At what strain along [11-20] under uniaxial stress does CaCd2P2 (P-3m1) have a transverse strain of -0.406 %, within 0.040 %? This is determined by calculation, using PBEsol in VASP. For this study, calculations are possible at -1.6, -0.8, +0.8 and +1.6 % and at no other setting.

A first calculation at -0.8 % yields 0.215 %. The value so far is too high. Since a crystal that is stretched in one direction usually shrinks across it, the next setting is +0.8 %, on the side this indicates. It gives -0.209 %. A straight line through the last two runs reaches the target at about +1.54 %. The nearest available setting is +1.6 %, which gives -0.411 %. The search is complete after three runs: +1.6 %, with a value of -0.411 %.